**A crystal with a chosen ionisation energy among single layers**

Using LDA in Quantum ESPRESSO, we calculate the ionisation energy of 9 single layers one after another until one reaches 6.393 eV within 0.090 eV. A relaxation with PBE+D3(BJ) provides the crystal structures used here.

Earlier calculations provide the band gap for every candidate, as the following table shows.

```json
[
  {"candidate": "CdCl2", "band gap (eV)": 3.7},
  {"candidate": "HfSeS", "band gap (eV)": 0.7},
  {"candidate": "CdPbI4", "band gap (eV)": 2.1},
  {"candidate": "Ge2CO2", "band gap (eV)": 1.6},
  {"candidate": "ZrHf2S6", "band gap (eV)": 1.0},
  {"candidate": "WS2", "band gap (eV)": 1.9},
  {"candidate": "GaTe", "band gap (eV)": 1.4},
  {"candidate": "As2Se3", "band gap (eV)": 0.7},
  {"candidate": "MoS2", "band gap (eV)": 1.8}
]
```

The choice follows a trend from earlier results for single layers: those with a larger band gap mostly show a higher ionisation energy.

Starting with CdCl2, we find an ionisation energy of 8.129 eV.

The value exceeds the target, and we choose CdPbI4, whose band gap is smaller at 2.1 eV. It gives 6.340 eV.

With this result, the search finds the crystal that matches the target of 6.393 eV.